## Tuning SiO2 (P6_222) to a set minimum direct gap through the strain along [1-100] under uniaxial stress

For SiO2 (P6_222), the strain along [1-100] under uniaxial stress is changed until the minimum direct gap comes to 7.541 eV, within 0.005 eV. Method: HSE06@PBE. Program: GPAW. Geometries were not relaxed here. They were taken from a relaxation with PBEsol. Runs are available only at -3.6, -2.4, -1.2 and 0 %.

First run: 0 %, giving 7.639 eV. The first run sat at an extreme setting and came out too high. That leaves settings on one side only. -2.4 % is next. It gives 7.585 eV. By a straight line through the last two results, the target lies near -4.4 %. So the next run is at -3.6 %. It gives 7.542 eV. This is within the tolerance. The search ends.